### Locating the pressure at which MnNi (CsCl type) reaches a target density of states near the Fermi level

Calculations with PBEsol in SIESTA determine the pressure at which MnNi (CsCl type) has a density of states near the Fermi level of 0.808 states/eV per atom, to within 0.004 states/eV per atom. The available settings are limited to 0, 5, 10, 15 and 20 GPa.

Run 1 at 0 GPa yields 0.747 states/eV per atom. The first run used the setting at one end of the range, and its value came out too low. That leaves only the settings on one side, so 5 GPa is tried next. It gives 0.756 states/eV per atom. Right direction, too short a step. The next run, at 10 GPa, gives 0.776 states/eV per atom. By a linear estimate the target lies at about 18.0 GPa. The next run is at the nearest available setting, 20 GPa: 0.835 states/eV per atom. A straight line through the last two runs reaches the target at about 15.4 GPa. The nearest available setting, 15 GPa, gives 0.806 states/eV per atom. The target is 0.808 states/eV per atom, and this result is within tolerance. The search ends after five runs.